This search looks through 9 films that contain magnesium for an ionisation energy of 4.9 eV, within 0.2 eV. I ran r2SCAN+D3(BJ) calculations in VASP 6.6.1 for one candidate after another. Structural relaxation was done separately, with PBEsol, before these runs.

The band gap of each candidate is known from earlier calculations and is listed below.

| candidate | crystal structure | film | band gap (eV) |
|---|---|---|---|
| Li2MgPb(0001) | P6_3/mmc | 4.3 Å | 0.56 |
| Mg2Si2SO5(100) | – | 12 Å, S at the surface | 3.08 |
| MgSiO3(100) | C2/m | 20.7 Å | 3.99 |
| CaMgSi(001) | Pnma | 16.5 Å | 0.24 |
| MgS(110) | rock salt | 11.0 Å | 2.34 |
| MgSe(10-10) | wurtzite | 7.3 Å | 3.38 |
| MgO(10-10) | wurtzite | 14.3 Å | 3.51 |
| Mg2ZnCdO4(001) | – | 12 Å, Cd at the surface | 0.76 |
| Mg3Te2S(11-20) | P-3m1 | 10.0 Å | 1.02 |

I guide the choice by a trend seen in earlier results for films that contain magnesium: those with a larger band gap mostly have a higher ionisation energy.

My first calculation was for CaMgSi(001). It gave 2.6 eV. Since the value falls short of the target, I took MgS(110), whose band gap is larger at 2.34 eV. The result was 5.3 eV. To bring the value down, I picked Mg3Te2S(11-20), with a smaller band gap (1.02 eV), and got 4.9 eV. This crystal is the one I was looking for.